The aim was to find the share of Hf replaced by Zr that brings the lattice parameter a of SrHfO3 (I4/mcm) to 5.795 Å, within 0.003 Å. I calculated it with MACE-MPA-0+D3(BJ) in MACE. I can only run the calculation at the following settings: 0, 25, 50, 75 and 100 %.

The first run, at 50 %, gives 5.772 Å. The value is too low. With a single run the direction is not yet clear, so I tried 25 % next, which gives 5.758 Å. The linear estimate from the last two runs is about 91 %. I used 100 %, the nearest setting available, and it gives 5.800 Å. With the target between the values at 50 % and 100 %, I chose 75 % for the next run. It gives 5.786 Å. I stopped without a setting that matches. The target, 5.795 Å, falls between the results at 75 % and 100 %, which are adjacent, and neither is close enough. The nearest result belongs to 100 % and is 5.800 Å. Joining the two results by a straight line, I estimate that 5.795 Å would be reached at about 91 %.

The following table repeats each run described above, in the sequence in which it was made.

| share replaced (%) | a (Å) |
|---|---|
| 50 | 5.772 |
| 25 | 5.758 |
| 100 | 5.800 |
| 75 | 5.786 |